### Screening of crystals of space group F-43m for a target formation energy

Sought: a crystal, out of 11 crystals of space group F-43m, whose formation energy is within 0.1000 eV/atom of -0.6839 eV/atom. Method: PBEsol. Program: GPAW. One candidate per run.

For each candidate, the mean nearest-neighbour distance from earlier calculations is as follows.

```
candidate,mean nearest-neighbour distance (Å)
BaZrTiSnO6,2.16
LiGaInPt,2.74
Li2GaPt,2.61
CaLiIn2,3.11
MgAl4CdO8,1.95
Li4CoF7,1.86
NaLiMn4S8,2.34
ScHfMn4,2.57
InCuAgAu,2.78
KLaTiBiO6,2.15
LiTlCuAu,2.75
```

In earlier results for crystals of space group F-43m, mean nearest-neighbour distance and formation energy mostly rise together, with a larger mean nearest-neighbour distance corresponding to a higher formation energy. Candidates are chosen accordingly. Run 1: InCuAgAu, formation energy -0.0432 eV/atom. Since the result exceeds the target, the search turns to ScHfMn4, whose mean nearest-neighbour distance is smaller, at 2.57 Å. Its result is -0.2422 eV/atom. From the last two results, a linear estimate places the target at a mean nearest-neighbour distance of about 2.10 Å. The candidate nearest to this is KLaTiBiO6, with a mean nearest-neighbour distance of 2.15 Å. It gives -2.2678 eV/atom. Below target, so the next choice is NaLiMn4S8, with a larger mean nearest-neighbour distance of 2.34 Å. It yields -0.6973 eV/atom. This is within the tolerance of the target, so this crystal is the one sought.